**Target minimum direct gap for SnO2 (rutile): search over biaxial strain in the (100) plane**

Using the unnamed code with r2SCAN, we vary the biaxial strain in the (100) plane for SnO2 (rutile) until its minimum direct gap comes to 1.553 eV, within 0.020 eV. Runs are possible only at 0, +1, +2 and +3 %, so the answer is limited to these settings.

The search begins at 0 %, which gives 1.768 eV.

Run one was made at the edge of the available settings. Its value was too high, which leaves settings on one side only. Setting +2 % comes next and gives 1.545 eV.

With this, the target is met and the search is complete.